## Finding the biaxial strain in the (0001) plane that gives GaBSbAs (R3m) the wanted density

We seek the biaxial strain in the (0001) plane at which GaBSbAs (R3m) attains a density of 5.583 g/cm³ to within 0.010 g/cm³, determining it through LDA calculations in CP2K. It should be kept in mind that the available settings are limited to 0, +0.8, +1.6 and +2.4 %.

A calculation at +0.8 % provides the starting value of 5.734 g/cm³. The result so far was too high, and since stretching a crystal usually lowers its density, the next run used +2.4 %, which gave 5.585 g/cm³. Since this meets the target of 5.583 g/cm³ within the tolerance, the search ended here, having required two runs in all.